Finding the share of Al replaced by Ga that gives LiAlO2 (R-3m) a chosen lattice parameter c

Which share of Al replaced by Ga gives LiAlO2 (R-3m) a lattice parameter c of 14.561 Å, within 0.008 Å? This is found by calculation, with MACE-MPA-0 in MACE 0.3.16. Runs are possible only at 0, 33.3, 66.7 and 100 %.

A first run is made at 66.7 %. It gives 14.522 Å. That is too low, and one run does not show which way to go. A second run at 33.3 % gives 14.472 Å.

A straight line through the two latest points meets the target at roughly 93 %. Next is 100 %, the nearest available, giving 14.559 Å. This is close enough, and the search ends.